The question here is at which biaxial strain in the (100) plane the maximum zone-centre phonon frequency without LO shift of Si3Ge (P-4m2) reaches 473 cm⁻¹, within 1 cm⁻¹, and we answer it with PBE calculations in GPAW. We're limited here, because the only settings available for a run are -1, 0, +1 and +2 %.

The first run is at +2 %, and it comes out at 467 cm⁻¹.

An extreme setting was tried first, and its value is too low. The search therefore moves to the remaining side, starting with +1 %, which yields 473 cm⁻¹.

This lands close enough to 473 cm⁻¹, so we are done after two runs.